Biaxial strain in the (110) plane and the volume per atom of TiSiO4 (I-4)

The search described here concerns the biaxial strain in the (110) plane at which the volume per atom of TiSiO4 (I-4) attains 20.88 Å³, allowing a deviation of 0.01 Å³. It relies on calculations with PBE, run in VASP. The set of permitted settings comprises -0.5, 0, +0.5 and +1 % and nothing beyond these.

An initial calculation at +1 % yields 21.04 Å³. The result so far is too high. The relation that stretching a crystal usually gives it more volume determines the side on which the search continues, and the calculation at +0.5 % yields 20.99 Å³. A straight line through the last two runs reaches the target at about -0.60 %. The nearest available setting is -0.5 %, which gives 20.88 Å³. This value lies within the tolerance, and the search concludes.